### Selection among films with (11-20) faces by ionisation energy

The target is an ionisation energy of 4.602 eV, with a tolerance of 0.100 eV, and the candidates are 13 films with (11-20) faces. Their ionisation energy is calculated individually with LDA in SIESTA. All calculations use structures relaxed beforehand with PBE.

Earlier calculations provide the band gap for all candidates. These values are collected below.

| candidate | crystal structure | film | band gap (eV) |
|---|---|---|---|
| LiNbO3(11-20) | R3c | 7.8 Å | 2.924 |
| GaAlN2(11-20) | R3m | 4.7 Å | 1.296 |
| InAuTe2(11-20) | P3m1 | 6.9 Å | 0.797 |
| AlBN2(11-20) | R3m | 4.3 Å | 0.879 |
| YAgF4(11-20) | R-3m | 4.0 Å | 2.830 |
| Si2Ge3Sn(11-20) | P3m1 | 8.2 Å, H-capped | 1.053 |
| Si2GeSn(11-20) | R3m | 4.1 Å, H-capped | 1.922 |
| MgGaInO4(11-20) | R3m | 6.8 Å | 1.578 |
| CaHfPN(11-20) | R3m | 7.0 Å | 0.791 |
| Y4CdAs4S(11-20) | R3m | 9.0 Å | 1.071 |
| Al4C3(11-20) | R-3m | 8.4 Å | 0.927 |
| Pb2SeS(11-20) | R-3m | 4.3 Å | 1.596 |
| AlGa2In2As5(11-20) | R3m | 4.2 Å | 1.650 |

Among films with (11-20) faces, a larger band gap has mostly gone with a higher ionisation energy in earlier results, and the choice is made accordingly. The first calculation, for CaHfPN(11-20), yields an ionisation energy of 3.806 eV. Being below the target, the result points to a crystal with a larger band gap. For GaAlN2(11-20), with 1.296 eV, the calculation gives 5.585 eV. By a linear estimate, the target corresponds to a band gap of about 1.017 eV. The candidate nearest to this, Si2Ge3Sn(11-20) at 1.053 eV, yields 4.628 eV. Since this crystal matches the target of 4.602 eV, the search concludes with it.